For InBSb2 (R3m), the mean nearest-neighbour distance depends on the pressure. The aim is a mean nearest-neighbour distance of 2.4091 Å, within 0.0020 Å. We calculate it with PBEsol in VASP. Only the settings 0, 1.5, 3 and 4.5 GPa can be computed. Values between them are not available.

The first setting is 0 GPa. It gives 2.4259 Å.

So far the result is too high. It is known that pressure usually brings the atoms closer together. The search therefore moves to 3 GPa. The value there is 2.3948 Å.

A straight line through the last two runs reaches the target at about 1.6 GPa. The nearest available setting is 1.5 GPa. It gives 2.4097 Å.

The target of 2.4091 Å is thus met. The search required three runs.